The aim is to find the biaxial strain in the (100) plane that gives TaNbV2O10 (Pm) a volume per atom of 13.09 Å³, to within 0.03 Å³. We run calculations with PBEsol in VASP to find it. Only the following settings are possible for the runs: -2.4, -1.2, 0, +1.2 and +2.4 %.

We start at 0 %. The result is 12.91 Å³. The value so far is too low. We know that stretching a crystal usually gives it more volume. So the next run used +1.2 %. It gave 13.08 Å³. So the target of 13.09 Å³ is met within the tolerance. It took two runs.